# Search among crystals of space group Immm for a given volume per atom

Among 9 crystals of space group Immm, which one reaches a volume per atom of 11.9 Å³ within 0.5 Å³? r2SCAN+rVV10 calculations in VASP 6.6.1 test one candidate at a time.

The mean atomic mass of the candidates, known in advance, is listed below.

```
candidate,mean atomic mass (u)
SiSnPb2O8,57
SiGe2SnO8,35
MgPb2S3,89
Br,80
SiGeSn2O8,39
Li2PdO2,30
TaPd2,131
Hf2SiSnO8,53
CuBiO2,76
```

Earlier results for crystals of space group Immm show that those with a higher mean atomic mass mostly have a larger volume per atom. This guides the choice among the candidates. For the first candidate, Li2PdO2, the volume per atom comes out as 10.2 Å³. The result is too low. A crystal with a higher mean atomic mass follows, SiGe2SnO8 at 35 u, and gives 9.6 Å³. Against the rule of thumb, SiGe2SnO8 moved the result away from the target. The mean atomic mass alone does not decide the outcome. To raise the result, a crystal with a higher mean atomic mass is taken: SiGeSn2O8 (39 u). Its result is 10.2 Å³. The value is too low. With a higher mean atomic mass of 57 u, SiSnPb2O8 is next and gives 11.9 Å³. Its result meets the target of 11.9 Å³ within the tolerance, and the search among the crystals ends.